### Matching a wanted band gap among crystals that contain potassium

Using PBEsol in Quantum ESPRESSO 7.5, I searched 12 crystals that contain potassium for a band gap of 0.90 eV, within 0.20 eV, one calculation at a time.

Before choosing, it helps to look at the formation energy of the candidates, which earlier calculations have already supplied. The table below gathers them.

```
candidate,structure,formation energy (eV/atom)
K4IF3,Pm-3m,-2.1646
KLaHfRuO6,F-43m,-2.5238
RbKInCuCl6,R-3m,-1.3777
KSnP,P6_3/mmc,-0.0938
K2BaS2,P-3m1,-1.4598
KLi4TaO5,P-1,-2.3452
K2Hg3Pb2S8,C2,-0.3931
KSrGeO3F,P-6m2,-2.2152
K2SrTa2O7,I4/mmm,-2.8282
KTaF6,P4_2/mcm,-3.3366
KIn9CoNi,P-6m2,-0.1233
K4I3F,Pm-3m,-1.7499
```

Earlier results for crystals that contain potassium show that those with a higher formation energy mostly have a smaller band gap, and I used this to guide my choice.

I began with KIn9CoNi and got 0.00 eV. The result is below the target, so I picked K2Hg3Pb2S8, whose formation energy is lower at -0.3931 eV/atom. It gives 0.80 eV. The search ends with K2Hg3Pb2S8, which gives 0.80 eV, after two runs.